**Looking for the right density of states near the Fermi level among crystals that contain tungsten**

We are looking for a crystal with a density of states near the Fermi level of 0.646 states/eV per atom, within 0.020 states/eV per atom, among 11 crystals that contain tungsten. The density of states near the Fermi level of each candidate is calculated with MS2 in VASP, one by one. The atomic positions and cell shapes come from an earlier relaxation with PBEsol. The table below gives the mean atomic mass, which is known for all candidates:

```
candidate  structure  mean atomic mass (u)
Nb2W5           C2/m                   158
WGeO4           Cmmm                    53
HfWCN            R3m                    97
ZrWSi           Ima2                   101
TiW4            Fmmm                   157
AgW             Cmme                   146
TaWMo3P5        P3m1                    81
W4N3          I4/mmm                   111
NbW3CN3           Cm                    87
TiTaW           Imma                   138
WP2             C2/m                    82
```

The choice is guided by a pattern seen earlier in crystals that contain tungsten. Those whose mean atomic mass is higher mostly have a higher density of states near the Fermi level. The search begins with ZrWSi, giving 0.518 states/eV per atom. The value lies below the target. A crystal with a higher mean atomic mass should help, so W4N3 (111 u) is next, giving 0.664 states/eV per atom. This crystal fits the target of 0.646 states/eV per atom, and the search ends here.